There are 8 crystals that contain magnesium to choose from, and the one wanted has a minimum direct gap of 3.9 eV, to within 0.1 eV. Its minimum direct gap is found by calculations with PBE0@PBE in GPAW 26.7.0, done for one candidate after another. Before these calculations, the crystal structures were relaxed with PBEsol, which is another method.

For every candidate, the mean atomic mass is already available, as shown below.

```
candidate    structure  mean atomic mass (u)
MgSnN2            R-3m                  42.8
MgGa3InCdO8        R3m                  42.0
Mg3Cd3TeS5        P3m1                  58.2
MgGa2GeN4          I-4                  36.6
MgHfO3             R32                  50.2
Ca2MgF6           Immm                  24.3
MgGeO3            Cmcm                  29.0
MgGa2O4         spinel                  32.5
```

Earlier results for crystals that contain magnesium show that those with a higher mean atomic mass mostly have a lower value of the minimum direct gap. This was used to guide the choice of candidates.

MgGa2O4 is calculated first, with a result of 5.8 eV. This is too high, so the next candidate has a higher mean atomic mass: MgGa3InCdO8, with 42.0 u. It gives 4.2 eV. The last two results give a straight line. The target lies at a mean atomic mass of about 43.8 u. Of the candidates left, MgSnN2 is closest (42.8 u). It gives 3.9 eV. This is within the tolerance of the target, so this crystal is the one that was looked for.